I wanted the biaxial strain in its plane at which MoSeS (single layer) has a mean nearest-neighbour distance of 2.493 Å, to within 0.003 Å. To find it, I ran GFN1-xTB in tblite. The only settings available for runs are 0, +1.5, +3 and +6 %.

The first run, at +3 %, gives 2.517 Å.

The result so far is too high. Since stretching a crystal usually moves its atoms apart, I moved to 0 %, which gives 2.492 Å.

This lies within the tolerance, which ends the search after two runs.